### The maximum zone-centre phonon frequency without LO shift of Ba3BPO3 (P6_3/mmc) as a function of biaxial strain in the (0001) plane

The aim was to find the biaxial strain in the (0001) plane at which the maximum zone-centre phonon frequency without LO shift of Ba3BPO3 (P6_3/mmc) came to 1185 cm⁻¹, within 2 cm⁻¹. The runs used PBEsol in VASP. Only a fixed set of settings was available for the simulations: -1, 0, +1 and +2 %.

A first calculation at +1 % yielded 1172 cm⁻¹.

The first value was too low. Without knowing which way to move, we ran a second calculation at 0 %, which gave 1185 cm⁻¹.

That settled it. The result lay within the tolerance, and two runs had been enough.